For CuPt (C2), we vary the biaxial strain in the (100) plane until the volume per atom matches 13.188 Å³ within 0.030 Å³. All runs use PBEsol in VASP 6.6.1. The available settings are limited to -3.6, -2.4, -1.2 and 0 %.

The first run, at 0 %, gives 13.377 Å³. So far the result is too high. From physics, stretching a crystal usually gives it more volume. This points to -2.4 %, and the run gives 13.014 Å³. A linear estimate from the last two runs places the target near -1.2 %. We run the closest available setting, -1.2 %, and obtain 13.194 Å³. This satisfies the tolerance, and the search concludes.

We summarize all of these runs in the table below, listed in the order in which they ran.

\begin{tabular}{lr}
\hline
strain (\%) & volume per atom (Å³) \\
\hline
0 & 13.377 \\
-2.4 & 13.014 \\
-1.2 & 13.194 \\
\hline
\end{tabular}